The task: find, among 12 crystals that contain zinc, a crystal whose minimum direct gap equals 1.24 eV to within 0.06 eV. WC calculations in GPAW 26.7.0 handle one candidate at a time. A relaxation with r2SCAN provides the crystal structures used here.

We start from the known mean atomic mass of all candidates:

\begin{tabular}{lr}
\hline
candidate & mean atomic mass (u) \\
\hline
HfZnO3 (R-3) & 58.4 \\
ZnSn2O3 (C2/m) & 58.5 \\
Zn4TeSe2S (I-42m) & 72.4 \\
ZnGeN2 (Pna2\_1) & 41.5 \\
Zn2SeS (P-4m2) & 60.4 \\
Zn3Te2Se (Imm2) & 88.4 \\
ZnHgSeS (P3m1) & 94.3 \\
Mg2ZnCdTe4 (Cm) & 92.1 \\
ZnPbS2 (R3m) & 84.2 \\
Mg3Zn3Cd2O8 (Cm) & 38.9 \\
ZnGe2O3 (C2/m) & 43.1 \\
Zn3SeS2 (Cm) & 56.5 \\
\hline
\end{tabular}

We let earlier results guide the choice: for crystals that contain zinc, the minimum direct gap is mostly smaller where the mean atomic mass is higher. We start with ZnHgSeS, which gives 0.19 eV. That is too low, so we take a crystal with a lower mean atomic mass: Zn4TeSe2S, with 72.4 u. It gives 1.23 eV. This meets the target 1.24 eV, so this crystal is the one we look for. The search ends after two runs.